### Searching among crystals of four elements for a target elastic constant C11

The aim is to find which of 15 crystals of four elements has an elastic constant C11 of 95.8 GPa, within 10.0 GPa. The elastic constant C11 is calculated for one candidate at a time with PET-MAD-S 1.6 in UPET.

Values of mean nearest-neighbour distance from earlier calculations are collected for all candidates in the following table.

| candidate | mean nearest-neighbour distance (Å) |
|---|---|
| NaCuSnN2 (P-4m2) | 2.234 |
| AgAuPd2Sn (P3m1) | 2.692 |
| Li2SbPO6 (R-3) | 1.780 |
| MgPbAsP (R3m) | 2.594 |
| Y2Sc5InN8 (P4/mmm) | 2.281 |
| AlGa2AsP2 (P3m1) | 2.381 |
| TiMo3CN3 (P3m1) | 2.155 |
| Na4PBr2N (P3m1) | 2.538 |
| InAg9SnBi (P3m1) | 2.962 |
| KSr2AsCl2 (P-6m2) | 3.132 |
| CsKICl (R3m) | 3.379 |
| ZnAlAsS (R3m) | 2.361 |
| Y2Sc4InN7 (R3m) | 2.304 |
| Rb2CaZnF6 (P4/mmm) | 2.252 |
| AlGa2Sb2P (P3m1) | 2.510 |

The next candidate was chosen using a trend from earlier results for crystals of four elements: a larger mean nearest-neighbour distance mostly goes with a lower elastic constant C11.

TiMo3CN3 is calculated first, with a result of 429.9 GPa. Too high, so a crystal with a larger mean nearest-neighbour distance is tried: KSr2AsCl2, at 3.132 Å, which gives 42.8 GPa. A straight line through the last two results suggests a mean nearest-neighbour distance near 2.998 Å. Of those remaining, InAg9SnBi (2.962 Å) is closest, and it gives 94.9 GPa. This crystal is therefore the one the search was looking for.